# Selecting among crystals of space group P3m1 by elastic constant C33

Among 12 crystals of space group P3m1, one is to be found whose elastic constant C33 equals 350.22 GPa within a tolerance of 10.00 GPa. The candidates are calculated one after another, with SevenNet-l3i5 in SevenNet 0.13.0. The table below lists the volume per atom of the candidates, taken from earlier calculations.

<table>
<tr><th>candidate</th><th>volume per atom (Å³)</th></tr>
<tr><td>GaInAs2</td><td>26.8</td></tr>
<tr><td>CoRh</td><td>12.6</td></tr>
<tr><td>HfMoN</td><td>13.5</td></tr>
<tr><td>ScCuTe2</td><td>26.3</td></tr>
<tr><td>Co5Au4Sn3</td><td>16.5</td></tr>
<tr><td>GaInN2</td><td>13.9</td></tr>
<tr><td>Si2SnC3</td><td>12.7</td></tr>
<tr><td>ZnCd5Se3S3</td><td>27.0</td></tr>
<tr><td>GaInP2</td><td>23.7</td></tr>
<tr><td>Zn2CdHg3S6</td><td>24.6</td></tr>
<tr><td>Y2Sc3AlN6</td><td>12.1</td></tr>
<tr><td>In3Ni2Cu3Pd4</td><td>15.1</td></tr>
</table>

Earlier results for crystals of space group P3m1 show a tendency for a larger volume per atom to go with a lower elastic constant C33, and this tendency guides the search.

The first candidate is GaInAs2, and its elastic constant C33 is found to be 89.89 GPa. As the result is too low, GaInN2 is taken next, its volume per atom of 13.9 Å³ being smaller. The calculation gives 273.47 GPa. This is too low, so a crystal with a smaller volume per atom is taken next: CoRh, whose volume per atom is 12.6 Å³. It gives 353.56 GPa. The search is concluded here, as this crystal gives the required value.